This search goes through 16 crystals that contain copper, one at a time, until one shows a Debye temperature of 348 K within 10 K. Method: PET-OMat-S in UPET 0.3.1. Known mean nearest-neighbour distance of the candidates, taken from earlier calculations:

```
candidate,mean nearest-neighbour distance (Å)
Zn2NiCuS8 (P-1),2.1961
FeCoNiCu (Pmm2),2.4775
Sc2V2CoCu (P4/mmm),2.6753
Al6Cu3PtRu2 (P4/mmm),2.5980
In6NiCu2Ag3Au3 (R3),2.7157
NiCuTe2 (P-3m1),2.6778
Mg2CdCuO4 (Pm),2.0050
CoCuTeSe (R3m),2.5214
MgCu2SiS4 (Pmn2_1),2.2287
LaCu3Sn2 (P6/mmm),2.7821
CuAu3Sn4 (P-3m1),2.7611
CdNi2Cu2Ge (P-6m2),2.4780
CuAg (Pmmn),2.6779
Na2Cu2MoO6 (C2/m),2.0088
Al10CuW (R-3),2.7354
Cu2PdSn (Pmn2_1),2.7082
```

In crystals that contain copper, mean nearest-neighbour distance is a useful guide, since earlier results mostly pair a larger mean nearest-neighbour distance with a lower Debye temperature.

1. The search begins with Zn2NiCuS8, whose Debye temperature is 369 K.
2. The value lies above the target. A larger mean nearest-neighbour distance is called for, and MgCu2SiS4, at 2.2287 Å, gives 372 K.
3. The result for MgCu2SiS4 moved away from the target, against the rule of thumb, so the mean nearest-neighbour distance is not all that counts. The search goes on. Since the value is too high, FeCoNiCu is tried next for its larger mean nearest-neighbour distance of 2.4775 Å. It gives 414 K.
4. For FeCoNiCu the value moved away from the target, against the rule of thumb. The mean nearest-neighbour distance alone does not decide, and the search continues. Since the value is too high, Sc2V2CoCu is tried next for its larger mean nearest-neighbour distance of 2.6753 Å. It gives 362 K.
5. Linear estimate from the last two results: a mean nearest-neighbour distance of about 2.7286 Å. Next is Al10CuW (2.7354 Å), the closest left, with 347 K.

The search ends here, with this crystal as the answer.